Calculations with PBEsol in the unnamed plane-wave code are used to find the pressure at which the volume per atom of HfSi2 (Cmcm) matches 12.63 Å³, with a tolerance of 0.30 Å³. Runs were possible at -2, -1, 0, 3, 7, 15, 30, 50, 75 and 100 GPa only, and the discussion below is confined to these settings.

As a starting point, the calculation at 0 GPa gives 15.87 Å³.

At 30 GPa, the calculation gives 13.51 Å³. This setting was selected because the preceding value was too high and because pressure lowers the volume per atom.

Drawing a straight line through the two most recent results, the target would be met at approximately 41.2 GPa. The calculation is therefore made at 50 GPa, the nearest available setting, and gives 12.57 Å³.

With this result, the target of 12.63 Å³ is met within the tolerance, and the search concludes after three runs.

The table that follows records each run in turn, from the first to the last.

```json
[
  {"pressure (GPa)": 0, "volume per atom (Å³)": 15.87},
  {"pressure (GPa)": 30, "volume per atom (Å³)": 13.51},
  {"pressure (GPa)": 50, "volume per atom (Å³)": 12.57}
]
```